Which thickness of a film with (100) faces brings the mean nearest-neighbour distance of NiCu (C2/m) to 2.4308 Å, give or take 0.0008 Å? The answer comes from PBEsol calculations in Quantum ESPRESSO 7.5. Results are available for 4, 8.1, 12.1 and 16.2 Å, and nowhere in between.

The first run, at 12.1 Å, gives 2.4335 Å.

At this point the value is too high. To find out which way to go, a run at 8.1 Å is added, and it gives 2.4308 Å. Since this lies within the tolerance of the target, no further runs are needed.